Screening sheets that contain tantalum by work function

Which of 11 sheets that contain tantalum has a work function of 4.894 eV, within 0.050 eV? We calculate the work function for one candidate at a time with rev-vdW-DF2 in VASP 6.6.1. Previous calculations provide the mean nearest-neighbour distance of each candidate. The table lists them.

| candidate | form | mean nearest-neighbour distance (Å) |
|---|---|---|
| TaPtTe5 | 2 layers | 2.7369 |
| TaSnSeS3 | 2 layers | 2.4950 |
| TaS2 | turned 180°, S over Ta | 2.4741 |
| Ta2PdS6 | 2 layers | 2.4106 |
| Ta2Te | single layer | 2.8827 |
| TaWMo2S8 | 2 layers | 2.4142 |
| TaWS4 | 2 layers | 2.4313 |
| TaMoTe4 | single layer | 2.7514 |
| TaSnSe4 | 2 layers | 2.6096 |
| HfTaTe2S2 | 3 layers | 2.6013 |
| TaTe2 | 2 layers | 2.7492 |

Earlier results for sheets that contain tantalum suggest a rule. Those with a larger mean nearest-neighbour distance mostly show a smaller work function, and this steers the choice. The first candidate is TaSnSeS3. Its work function comes out as 5.589 eV. This is too high, so the next candidate has a larger mean nearest-neighbour distance: TaPtTe5, with 2.7369 Å. It gives 4.913 eV. This crystal meets the target of 4.894 eV, and the search stops here.